For SnC (P6_3mc), we look for the strain along [0001] under uniaxial stress that brings the mean nearest-neighbour distance to 2.164 Å, to within 0.001 Å, using PBEsol calculations in VASP. For this, the options are -1.6, -0.8, 0, +0.8 and +1.6 %, with nothing outside that list.

The first run, at 0 %, gives 2.177 Å. The current value is too high. It is known that stretching a crystal usually moves its atoms apart, so −0.8 % is the sensible next setting. It gives 2.172 Å.

Using a straight line through the two latest runs, the estimate is about −2.08 %. The nearest setting available is −1.6 %. Result: 2.164 Å. That is within tolerance of the target, so the search stops here after three runs.